## How to find the strain along [110] under uniaxial stress that gives InCuSe2 (I-42d) a wanted uniaxial stress

We want to find the strain along [110] under uniaxial stress at which InCuSe2 (I-42d) has a uniaxial stress of -1.0 GPa, allowing 0.1 GPa either way. Each run is a calculation with PBEsol in Quantum ESPRESSO. Runs are available at -1.6, -0.8, +0.8 and +1.6 % and at no other settings.

We start at +0.8 % and get 0.5 GPa. The result is too high, and more stretching needs more tensile stress. Following that, we choose -0.8 % for the next run and obtain -0.5 GPa. The straight line through our last two points crosses the target near -1.60 %. Running at -1.6 %, the closest setting, gives -1.0 GPa. We are now close enough to the target of -1.0 GPa, and the search is complete after three runs.